# On the pressure required for a given lattice parameter c of TaRu2W (Pmmm)

For TaRu2W (Pmmm), the pressure is sought at which the lattice parameter c equals 5.627 Å within a tolerance of 0.007 Å. The calculations are done with LDA in SIESTA 5.4.2. Calculations can be carried out only at the following settings: 0, 5, 10, 15 and 20 GPa.

The search begins at 0 GPa, where the result is 5.693 Å. The result so far is too high, and since pressure usually shortens the lattice parameters, the setting 10 GPa is the appropriate next step. It gives 5.623 Å. This is within the tolerance, and the search ends here.